Which of 10 crystals that contain nitrogen has a minimum direct gap of 1.84 eV, within 0.10 eV? To answer this, we run LDA calculations in CP2K 2026.2, one candidate at a time. The table below lists the known mean atomic mass of each candidate.

```
candidate	structure	mean atomic mass (u)
Si5GeN8	Cc	23.2
Sc2AlN3	Immm	26.5
Ga2NCl	Pmn2_1	47.2
CaCN2	R-3m	20.0
AsNO	I2_12_12_1	35.0
Y2GaAsN4	Pm	47.3
Y3AlInN5	R3m	47.9
Sc2AlN3	I-4m2	26.5
Si3N4	I-43d	20.0
Al2GaB3N6	P3m1	20.0
```

Earlier results for crystals that contain nitrogen show that those with a higher mean atomic mass mostly have a smaller minimum direct gap. I use this to guide the choice.

Our first calculation treats Si5GeN8 and gives a minimum direct gap of 4.58 eV.

To bring the result down, we look for a crystal with a higher mean atomic mass. Ga2NCl, at 47.2 u, gives 1.82 eV.

The result falls within the tolerance, so this is the crystal the search is after.